At which pressure does the density of Cd2Sn2TeS3 (Pmmm) come to 6.324 g/cm³, within 0.020 g/cm³? We answer this with calculations using WC in SIESTA 5.4.2. We restrict the calculations to the settings 0, 1, 2, 3 and 4 GPa, since the setup admits no others.

The first run, at 0 GPa, gives 5.987 g/cm³. So far the value is too low. We know that pressure raises the density. The next run therefore uses 1 GPa and returns 6.077 g/cm³. From a linear estimate through the last two points, the target lies at about 3.7 GPa. At the nearest setting, 4 GPa, we find 6.319 g/cm³. This lies within the tolerance, and the search ends after three runs.